We want the pressure at which ScVSbP (P6_3mc) has a mean nearest-neighbour distance of 2.4244 Å, give or take 0.0040 Å, and find it with PET-MAD-S 1.6 in UPET 0.3.1. Only the settings 0, 5, 10, 15 and 20 GPa are available for runs.

A first calculation at 0 GPa yields 2.5234 Å.

The value so far is too high. Since pressure usually brings the atoms closer together, the next run moves to 10 GPa, which gives 2.4592 Å.

The linear estimate based on the last two results is about 15.4 GPa, so the next run is at 15 GPa, the nearest available setting. It gives 2.4343 Å.

The direction was right but the step too short. A run further on, at 20 GPa, gives 2.4123 Å.

None of the available settings is within the tolerance. The target, 2.4244 Å, falls between the results for 15 GPa and 20 GPa, and these two are neighbours. Of the two, 15 GPa is closer, with 2.4343 Å. Drawing a straight line between the two results gives about 17.3 GPa for the target.